We have 9 crystals of four elements and want one with a density of 4.40 g/cm³, allowing 0.20 g/cm³. Calculations with PBEsol in VASP are made for one candidate at a time. Before any calculation, we already know the mean atomic mass of each candidate, as listed below.

```
candidate             mean atomic mass (u)
RbKCo2O3 (R-3m)                         41
ZnBeTeS (R3m)                           59
GaBAsP (Pmm2)                           47
BaSrHf2O6 (Cmmm)                        68
Ti3Ta2CuRu4 (P4mm)                      97
ZrHf2SnO8 (P-4m2)                       58
CuAuRe2O8 (I-4)                         63
Ti2CrAl12Mo (P4/mmm)                    35
LiVSeS (Cm)                             42
```

For crystals of four elements, earlier results suggest that mean atomic mass and density mostly rise together. A candidate with a higher mean atomic mass is therefore likely to have a higher density, and we choose accordingly.

The search opens with BaSrHf2O6. Its density is 8.08 g/cm³. Since we are above the target, we choose a crystal with a lower mean atomic mass. LiVSeS, at 42 u, gives 4.42 g/cm³. This is the crystal we were looking for, and the search ends here after two runs.